# SnC (zinc blende): adjusting thickness of a hydrogen-capped film with (110) faces to reach a given band gap

At what thickness of a hydrogen-capped film with (110) faces does the band gap of SnC (zinc blende) reach 3.22 eV, within 0.07 eV? We answer this with GLLB-SC calculations in GPAW 26.7.0. The geometries used here come from an earlier relaxation with PBEsol. Calculations can only be run at the following settings: 5.3, 7.1, 8.9 and 10.7 Å.

A first calculation at 5.3 Å yields 3.81 eV. Starting from an extreme setting gave a value above the target. That leaves only the settings on one side, and 7.1 Å comes next, at 3.17 eV. This is close enough to 3.22 eV, and the search ends after two runs.